Worked problem: a target band gap among crystals of space group I4/m

Problem: which of 13 crystals of space group I4/m has a band gap of 3.90 eV, within 0.10 eV? The band gap is calculated with mBJ in VASP 6.6.1, one candidate at a time. All structures come from an earlier relaxation with r2SCAN, a different method.

Already available for every candidate is its mean atomic mass:

```
candidate  mean atomic mass (u)
In2TeS4                      69
NbPb2BiO6                    81
Lu2ScAlO6                    52
Sr2NiWO6                     51
Ca2NbBiO6                    48
PbZrO3                       69
Sr2SnPbO6                    60
Tl2TeS4                      95
Sr2HfSnO6                    57
NiWPb2O6                     75
HfPbO3                       87
Ca2ZrSnO6                    39
Sr2TiSnO6                    44
```

To choose the next candidate, use the trend seen earlier for crystals of space group I4/m: those with a higher mean atomic mass mostly have a smaller band gap.

For Sr2SnPbO6, the first candidate, the calculation gives 1.86 eV. The result lies below the target, so Ca2ZrSnO6, whose mean atomic mass is lower at 39 u, is tried. It gives 5.25 eV. Next comes Ca2NbBiO6, whose mean atomic mass of 48 u is nearest to 47 u, where a straight line through the last two results reaches the target. It gives 2.57 eV. A straight line through the last two results puts the target at a mean atomic mass of about 44 u. Of the crystals left, Sr2TiSnO6 comes nearest (44 u) and gives 3.90 eV. That matches the target of 3.90 eV, and the search stops after four runs.